This search looks for the share of S replaced by Se at which the mean nearest-neighbour distance of LuS (rock salt) equals 2.730 Å, with a tolerance of 0.006 Å. The calculations are done with PBEsol in the unnamed code. No setting other than 0, 25, 50, 75 and 100 % is available for a run.

The search begins at 100 %, which gives 2.775 Å.
A value too high at the extreme setting leaves settings on one side only. Of these, 50 % comes next. Its result is 2.717 Å.
The target lies between the results at 50 % and 100 %. The next run, at 75 %, gives 2.747 Å.
No available setting reaches the target of 2.730 Å within the tolerance. It lies between the results for the neighbouring settings 50 % and 75 %. The closer of these is 50 %, which gives 2.717 Å. By linear interpolation, the target would be reached at about 61 %.